# Finding the share of Sb replaced by As at which Sb (R-3m) reaches a target volume per atom

For Sb (R-3m), the share of Sb replaced by As is varied until the volume per atom comes to 26.6 Å³, within 0.5 Å³. The calculations use PBE in VASP. Calculations are limited to 0, 25, 50, 75 and 100 %.

The search begins at 75 %, which gives 25.4 Å³.

This is under the target. A second point is needed to see which way to move, so the next run is at 50 %: 26.8 Å³. This is within the tolerance, and the search ends after two runs.